We look for a crystal among 8 films that contain sulfur with an electron affinity of 4.19 eV, to within 0.02 eV. Each run covers one candidate, with LDA in CP2K 2026.2. Relaxation of the structures was done earlier, with r2SCAN.

For each candidate, the band gap from earlier calculations is listed below.

| candidate | crystal structure | film | band gap (eV) |
|---|---|---|---|
| Na3SbS4(001) | I-43m | 17.8 Å | 1.829 |
| MgS2(11-20) | R-3m | 9.8 Å | 0.803 |
| AlCuS2(110) | I-42d | 7.4 Å | 1.836 |
| In3BiS6(010) | P2_1/m | 5.8 Å | 0.527 |
| Ga4CdAs4S(11-20) | R3m | 8.0 Å | 1.259 |
| KCSN(010) | Pbcm | 16.4 Å | 4.068 |
| Zn2CdS3(110) | Cmc2_1 | 5.8 Å | 2.208 |
| CdPb4Te4S(11-20) | R3m | 8.8 Å | 0.903 |

Earlier results for films that contain sulfur show that those with a larger band gap mostly have a smaller electron affinity. This guides the choice.

Run 1, Ga4CdAs4S(11-20): 3.98 eV.

This is too low, so next is a crystal with a smaller band gap: CdPb4Te4S(11-20), with 0.903 eV. It gives 4.10 eV.

A straight line through the last two results meets the target at a band gap of about 0.636 eV, so we calculate In3BiS6(010), the nearest remaining at 0.527 eV, and get 5.09 eV.

A linear estimate from the last two results places the target near a band gap of 0.869 eV. The closest remaining candidate is MgS2(11-20), at 0.803 eV, which gives 4.19 eV.

This crystal is therefore the one looked for. Search complete after four runs.